Target for Ni2PdPt (C2/m): a volume per atom of 12.76 Å³, within 0.01 Å³. I change the strain along [100] under uniaxial stress and calculate each setting with EAM in LAMMPS. My runs have to be done at one of -2, -1, 0, +1 and +2 %.

Run 1 at 0 %: 12.84 Å³.

The current value is too high, and stretching a crystal usually gives it more volume. That points me to −1 %, which came out at 12.80 Å³.

The last two runs, joined by a straight line, point to about −2.0 %. The closest I can take is −2 %, which gives 12.76 Å³.

Good enough: the result is within tolerance, and I made three runs in total.

I list every run so far below, in the order in which it was made.

```
strain (%),volume per atom (Å³)
0,12.84
-1,12.80
-2,12.76
```